Which of 15 crystals that contain oxygen has an effective electron mass of 2.12 mₑ, within 0.07 mₑ? The effective electron mass is calculated for one candidate at a time, with vdW-DF-cx in SIESTA. Before these calculations, the geometries were relaxed with PBEsol.

The following table gives the minimum direct gap of each candidate. All values come from earlier calculations.

| candidate | structure | minimum direct gap (eV) |
|---|---|---|
| Ba2SrZr3O9 | Pmm2 | 3.4 |
| LuScSi2O7 | C2 | 4.9 |
| Li4PbO4 | Cmcm | 1.6 |
| Mg2TiO4 | Imma | 2.8 |
| Zn2GeSnO6 | R3 | 1.4 |
| ZrO2 | P2_1/c | 3.6 |
| NaBiO2 | P4mm | 1.3 |
| AlInCu2O4 | C2/m | 1.2 |
| MgTaNbO6 | P-42_1m | 2.4 |
| SnSiO4 | P2 | 2.1 |
| LaAlSi2O7 | C2 | 4.7 |
| GeO2 | P4_12_12 | 3.4 |
| Ba2SrTi3O9 | Pm | 2.4 |
| BaSr2Sn3O9 | P4/mmm | 1.6 |
| LiNbZnO4 | P4_122 | 3.0 |

For crystals that contain oxygen, earlier results link minimum direct gap and effective electron mass. A larger minimum direct gap mostly means a larger effective electron mass. The next candidate is chosen on that basis.

The first candidate is LaAlSi2O7. Its effective electron mass comes out as 0.50 mₑ. The result is below the target. LuScSi2O7 has a larger minimum direct gap (4.9 eV) and is tried next. It gives 2.09 mₑ. This is the crystal the search was for. The search ends.